The question was what thickness of a film with (0001) faces brings the mean nearest-neighbour distance of K3P (P6_3/mmc) to 3.3492 Å, give or take 0.0040 Å. I searched for the answer with PET-OMat-S in UPET 0.3.1. Runs are possible only at 5.1, 10.1, 15.2 and 20.3 Å.

The first calculation was at 15.2 Å. It came out at 3.3584 Å. The value was above the target. Since a single run doesn't show the direction, I made a second one at 10.1 Å, which gave 3.3750 Å. The last step went the wrong way, so I tried 20.3 Å on the other side. It gave 3.3483 Å. Close enough to the target, so I stopped here.